Tuning the volume per atom of CdAs2 (I4_122) by pressure

The question is which pressure gives CdAs2 (I4_122) a volume per atom of 23.2 Å³, within 0.1 Å³. It was answered by calculations with LDA in Quantum ESPRESSO 7.5. Calculations are available only at the following settings: 0, 1.5, 3 and 4.5 GPa.

A first calculation at 1.5 GPa yields 23.0 Å³.

The value so far is too low. Since pressure lowers the volume per atom, the next setting to try is 0 GPa, which gives 23.6 Å³. Neither 0 GPa nor 1.5 GPa gives a result within the tolerance, although these two neighbours enclose the target of 23.2 Å³. A straight line between their results reaches the target near 1.0 GPa. The best available setting is 1.5 GPa, which gives 23.0 Å³.